Which biaxial strain in the (11-20) plane brings the mean nearest-neighbour distance of MgCdTeS (R3m) to 2.6328 Å within 0.0007 Å? Runs with PBE in VASP answer this. We can only run the calculations at -1, -0.5, 0, +0.5 and +1 %.

First run: 0 %, giving 2.6270 Å. The value so far is too low. Since stretching a crystal usually moves its atoms apart, the next setting is +0.5 %. It gives 2.6312 Å.

Right direction, but too short. We continue to +1 % and get 2.6345 Å. Between +0.5 % and +1 % there is no further setting to try. Their results enclose the target of 2.6328 Å, yet neither meets the tolerance. The best is +0.5 %, at 2.6312 Å. A linear estimate puts the target at about +0.74 %.

The runs appear below in the order in which they were done.

| strain (%) | mean nearest-neighbour distance (Å) |
|---|---|
| 0 | 2.6270 |
| 0.5 | 2.6312 |
| 1 | 2.6345 |